The aim is to find the biaxial strain in the (001) plane that brings the mean nearest-neighbour distance of Sr2TaAlO6 (P4/mmm) to 2.0637 Å, within 0.0010 Å. We answer this with PBEsol in VASP. The available settings are limited to -2, -1, 0, +1 and +2 %.

A first run at 0 % gives a value of 2.0796 Å.

The current value is too high. Since stretching a crystal usually moves its atoms apart, the next run uses -1 % and gives 2.0726 Å.

The last two runs define a straight line that meets the target at about -2.3 %. We therefore calculate at -2 %, the nearest option, which gives 2.0633 Å.

The search therefore ends after three runs, since the result falls within the tolerance.

We summarize all of these runs in the table below, listed in the order in which they ran.

\begin{tabular}{lr}
\hline
strain (\%) & mean nearest-neighbour distance (Å) \\
\hline
0 & 2.0796 \\
-1 & 2.0726 \\
-2 & 2.0633 \\
\hline
\end{tabular}